Finding the biaxial strain in the (100) plane that gives Bi2O3 (Pccn) the required band gap

To find the biaxial strain in the (100) plane that gives Bi2O3 (Pccn) a band gap of 3.286 eV (within 0.006 eV), we ran a series of HSE06@PBE calculations in GPAW. Keep in mind that the geometries come from an earlier relaxation with PBEsol. Only the settings -1, -0.5, 0, +0.5 and +1 % can be used here, so any value in between has to be judged from these runs.

We start at −1 %. This gives 3.270 eV. We began at the edge of the range of settings, and the value fell short. The search can only continue on the remaining side, and the next candidate is −0.5 %, giving 3.300 eV. The target of 3.286 eV is bracketed by −1 % and −0.5 %, two neighbouring settings, and no available setting hits it within the tolerance. We report −0.5 % as the closest, at 3.300 eV. Drawing a straight line between the two results gives a crossing at about −0.73 %.